**Tuning the strain normal to the plane of Pt4Si3Ge (Pm) by biaxial strain in the (100) plane**

Target: a strain normal to the plane of -2.175 % for Pt4Si3Ge (Pm), within 0.300 %. Calculations with PBE in VASP 6.6.1 search over biaxial strain in the (100) plane. The search is limited to runs at -2.4, -1.2, +1.2 and +2.4 %.

Starting at -1.2 % gives 1.368 %. It is known that a crystal that is stretched in a plane usually gets thinner across it. With the current value too high, the next setting is +2.4 %, giving -2.224 %. That meets the target of -2.175 % within tolerance. The search stops here, after two runs.